The biaxial strain in the (001) plane at which GaP (zinc blende) reaches a chosen maximum zone-centre phonon frequency without LO shift

The question is which biaxial strain in the (001) plane gives GaP (zinc blende) a maximum zone-centre phonon frequency without LO shift of 336 cm⁻¹, to within 1 cm⁻¹, and it is answered by PBE calculations in VASP. Calculations are available only at 0, +0.8, +1.6 and +2.4 %, so the answer has to be chosen from among these settings.

We begin at 0 % and obtain 344 cm⁻¹. We started at one end of the available settings, and the value there is too high. Only the settings on the opposite side can help, so the next run uses +1.6 % and yields 336 cm⁻¹. This meets the target of 336 cm⁻¹ within the tolerance, which ends the search.